Finding the share of As replaced by P that gives AlGaIn4As6 (Cm) a chosen lattice parameter b

We seek the share of As replaced by P at which AlGaIn4As6 (Cm) has a lattice parameter b of 4.24 Å, to within 0.01 Å, and determine it with PBE calculations in VASP 6.6.1. Only a discrete set of settings can be examined here, namely 0, 16.7, 66.7, 83.3 and 100 %.

The search starts at 83.3 %, where the calculation gives 4.13 Å. The result falls short of the target. One run cannot show the direction, so we try 66.7 % as well and obtain 4.15 Å. The last step went the right way but not far enough, so the next run is made further on, at 16.7 %. It gives 4.24 Å. That is within the tolerance, and the search stops here.

The following table summarizes the runs just described, listed in the order in which they were made.

| share replaced (%) | b (Å) |
|---|---|
| 83.3 | 4.13 |
| 66.7 | 4.15 |
| 16.7 | 4.24 |